Screening crystals that contain carbon by density

Among 9 crystals that contain carbon, which one has a density of 6.3 g/cm³, to within 0.4 g/cm³? Each candidate is calculated in turn with revPBE, using VASP.

For every candidate, the mean atomic mass is already known and is given in the following table.

| candidate | structure | mean atomic mass (u) |
|---|---|---|
| WC | WC type | 98 |
| WC | rock salt | 98 |
| WC | Cmmm | 98 |
| LuNiC2 | Amm2 | 64 |
| Re2C | P6_3/mmc | 128 |
| TiC | rock salt | 30 |
| CO2 | I-42d | 15 |
| HfC | rock salt | 95 |
| ZrC | rock salt | 52 |

Among crystals that contain carbon, a higher mean atomic mass has mostly gone with a higher density in earlier results. This helps us decide which candidate to try.

First, Re2C is calculated, giving a density of 18.1 g/cm³.

To bring the value down, we pick a crystal with a lower mean atomic mass: TiC, at 30 u. This gives 4.8 g/cm³.

The last two results, joined by a straight line, point to a mean atomic mass near 41 u. We therefore try ZrC (52 u), the nearest remaining candidate, and obtain 6.5 g/cm³.

The target of 6.3 g/cm³ is met within the tolerance, so this is the crystal we wanted.